The task is to find, among 12 crystals of space group F-43m, a crystal with a heat capacity at 300 K of 22.7 J/(K·mol of atoms), within 0.1 J/(K·mol of atoms). Each candidate is calculated in turn with PET-OMAD-S in UPET. From earlier calculations we already know the mean nearest-neighbour distance of each candidate:

```
candidate  mean nearest-neighbour distance (Å)
WTeS                                      2.52
Li2InPt                                   2.73
Li2AlRh                                   2.57
LiMgPdSn                                  2.78
Li2AgSn                                   2.81
LiZnPtSn                                  2.72
MoTeS                                     2.51
Li2GaIr                                   2.56
TiAlCuIr                                  2.61
MgCuPdSn                                  2.75
TaNbRuW                                   2.74
Na2AgSn                                   3.04
```

Earlier results for crystals of space group F-43m show that those with a larger mean nearest-neighbour distance mostly have a higher heat capacity at 300 K. We use this to guide the choice.

1. Our first calculation is for Na2AgSn, and it gives a heat capacity at 300 K of 25.8 J/(K·mol of atoms).
2. Since the result is above the target, we pick a crystal with a smaller mean nearest-neighbour distance, namely TiAlCuIr (2.61 Å). It gives 23.6 J/(K·mol of atoms).
3. Too high. We move to MoTeS, whose mean nearest-neighbour distance is smaller at 2.51 Å, and get 22.7 J/(K·mol of atoms).

That lies close enough to 22.7 J/(K·mol of atoms), so this is the crystal the search was meant to find.